**How we picked a crystal by its formation energy from crystals of three elements**

We had 10 crystals of three elements and wanted one with a formation energy of −1.475 eV/atom, give or take 0.100 eV/atom. Each candidate took its own RPBE calculation in VASP 6.6.1, one after the other.

The mean atomic mass of every candidate was already known and was listed as follows.

<table>
<tr><th>candidate</th><th>structure</th><th>mean atomic mass (u)</th></tr>
<tr><td>Sc5InN6</td><td>P2/m</td><td>35.3</td></tr>
<tr><td>Sc3AlN4</td><td>Pm-3m</td><td>27.2</td></tr>
<tr><td>TiMoC</td><td>R3m</td><td>51.9</td></tr>
<tr><td>AlFeMo</td><td>I4mm</td><td>59.6</td></tr>
<tr><td>NbW7C8</td><td>Fm-3m</td><td>92.2</td></tr>
<tr><td>TaNbN2</td><td>Pmma</td><td>75.5</td></tr>
<tr><td>AlBN2</td><td>Cm</td><td>16.5</td></tr>
<tr><td>Cu6PdPt</td><td>Fm-3m</td><td>85.3</td></tr>
<tr><td>Sc2SO2</td><td>I4/mmm</td><td>30.8</td></tr>
<tr><td>SrHfO3</td><td>P4/mbm</td><td>62.8</td></tr>
</table>

Earlier results for crystals of three elements showed that those with a higher mean atomic mass mostly had a higher formation energy. We used that to guide the choice.

We started with Cu6PdPt, which gave −0.128 eV/atom.

Since the result was above the target, we moved to a lower mean atomic mass and took TiMoC (51.9 u), which gave −0.439 eV/atom.

With the result above the target, we chose Sc3AlN4, which had a lower mean atomic mass at 27.2 u, and got −1.441 eV/atom.

That matched −1.475 eV/atom, which made this the crystal we had been after.